We look for the pressure that gives GeTe (R3m) a band gap of 0.46 eV, to within 0.01 eV. Each run is an LDA (VWN) calculation in FLEUR MaX-R8.1. The structures were relaxed beforehand with PBE, a different method. The choice of settings is fixed. Calculations can be done at 0, 1, 2 and 4 GPa, and at no other values.

We start at 0 GPa. The result is 0.54 eV. Because the first run sat at the end of the range and came out too high, only one side can be searched. 2 GPa is tried next. It yields 0.46 eV. It meets the tolerance. In total the search took two runs.